The question is at which pressure the density of HgSiO3 (C2/m) reaches 7.62 g/cm³, within 0.05 g/cm³. Calculations with MACE-MPA-0 in MACE 0.3.16 provide the answer. Only the settings 0, 2, 4 and 6 GPa can be examined, as the runs are restricted to these values.

Starting at 0 GPa, the calculation gives 7.52 g/cm³. Because pressure raises the density, a result that is too low points to the side of the range where 4 GPa lies, and the run at that setting gave 7.91 g/cm³.

As the target lies between the results for 0 GPa and 4 GPa, the intermediate setting 2 GPa was calculated, with the result 7.75 g/cm³. The neighbouring settings 0 GPa and 2 GPa enclose the target of 7.62 g/cm³, yet both results miss it by more than the tolerance. The best available choice is therefore 0 GPa, which gives 7.52 g/cm³. A straight line between the two results meets the target near 0.9 GPa.